The aim was to find the biaxial strain in the (111) plane that brings the volume per atom of InP (zinc blende) to 25.476 Å³, within a tolerance of 0.030 Å³, on the basis of Vashishta calculations carried out in LAMMPS. Runs can be carried out only at -0.75, 0, +0.75 and +1.5 %, with no intermediate settings.

The search starts at 0 % with a result of 25.262 Å³. With the current value too low, the choice of the next setting follows from the fact that stretching a crystal usually gives it more volume. Accordingly, +0.75 % is calculated next and yields 25.493 Å³.

Since this is within the tolerance, the search is complete after two runs. Interpolated between the runs, the setting giving precisely 25.476 Å³ lies at about +0.695 %.